### Finding the pressure that gives MgO (rock salt) a chosen density

For MgO (rock salt), the question is at which pressure the density reaches 3.60 g/cm³, within 0.01 g/cm³. Calculations with PBE in GPAW answer it one run at a time. The calculations can only be carried out at a fixed set of settings, namely 0, 1.5, 3, 4.5 and 6 GPa.

A first calculation at 0 GPa yields 3.48 g/cm³. It is known that pressure raises the density. Because the result obtained so far is too low, the next run uses 3 GPa, and it yields 3.54 g/cm³. If the result changed in a straight line, the target would lie at about 6.0 GPa. The run at 6 GPa, the nearest available setting, gives 3.61 g/cm³. With this, the target of 3.60 g/cm³ is met within the tolerance, and no further runs are needed.